Calculations with VASP 6.6.1 at the PBE+D3(BJ) level are used to find the strain along [11-20] under uniaxial stress at which HfSe2 (CdI2 type) has a mean nearest-neighbour distance of 2.6634 Å ± 0.0004 Å. Calculations are available only at -1.5, -1, -0.5 and 0 %.

A first calculation at 0 % gives 2.6662 Å.

Value so far: too high. Physically, stretching a crystal usually moves its atoms apart. The search therefore moves to -0.5 %, with the result 2.6634 Å.

That lies within the tolerance, so no further runs are made.